The search seeks, among 14 films with (001) faces, one with an electron affinity of 2.1 eV to within 0.1 eV, calculating each candidate in turn with PBEsol in GPAW. For each candidate, the band gap from earlier calculations is as follows.

```
candidate         crystal structure             film  band gap (eV)
MgSiO3(001)                    C2/m           22.1 Å          2.859
TiGeO4(001)                  P2_1/c            9.8 Å          1.987
BaSe(001)                 rock salt            9.8 Å          1.806
CsAgCl2(001)                   Cmcm            5.5 Å          2.859
HfGeO4(001)                  I4_1/a            7.9 Å          3.563
RbCl(001)                 rock salt            9.8 Å          4.807
BaS2(001)                      Cmcm           15.0 Å          0.768
Rb2CuBr2Cl2(001)               Cmce            7.1 Å          0.470
Ge(001)                    P4_32_12  8.8 Å, H-capped          1.356
MgF2(001)                    rutile            7.6 Å          6.009
ZnSiO3(001)                    C2/m           22.1 Å          2.654
CaS(001)                  rock salt            5.6 Å          2.586
SiSn(001)                      Pmma  6.0 Å, H-capped          1.029
RbAuTe(001)                    Pmma           21.6 Å          0.827
```

For films with (001) faces, earlier results indicate that the electron affinity mostly falls as the band gap rises: a larger band gap usually means a smaller electron affinity. This informs the selection. Rb2CuBr2Cl2(001) is taken first and gives 5.4 eV. The value is too high. RbCl(001) is calculated next, because its band gap of 4.807 eV is larger. The result is 1.2 eV. A straight line through the last two results puts the target at a band gap of about 3.878 eV. Of those left, HfGeO4(001) comes nearest (3.563 eV) and gives 4.0 eV. The results so far and the search rule place the sought crystal at a band gap between 3.563 eV and 4.807 eV, but none of the remaining candidates falls in this range. The closest result, 1.2 eV, was obtained for RbCl(001).